## Search over strain along [010] under uniaxial stress for a chosen volume per atom of W5Mo2 (Fmmm)

I looked for the strain along [010] under uniaxial stress that gives W5Mo2 (Fmmm) a volume per atom of 16.06 Å³, allowing 0.01 Å³ either way. The calculations use MACE-MPA-0 in MACE 0.3.16. The available runs cover 0, +1.2, +2.4 and +3.6 % and nothing in between.

I start at 0 % and get 15.91 Å³.

With the value too low, I used what is known from physics: stretching a crystal usually gives it more volume. That pointed me to +2.4 %, and the run gave 16.06 Å³. This lies close enough to the target of 16.06 Å³, and I stopped after two runs.